**Finding the biaxial strain in the (100) plane that gives WMoN2 (Pmm2) the wanted density**

We looked for the biaxial strain in the (100) plane at which the density of WMoN2 (Pmm2) comes to 12.732 g/cm³, give or take 0.020 g/cm³. All runs were done with optB86b-vdW in VASP. We only have calculations at -3, -2, -1 and 0 %, so those are the settings to choose from.

A first calculation at 0 % comes out at 12.574 g/cm³. The value so far is too low. Since stretching a crystal usually lowers its density, the next setting to try is -1 %, which gives 12.732 g/cm³. That is within the tolerance, so the search stops here.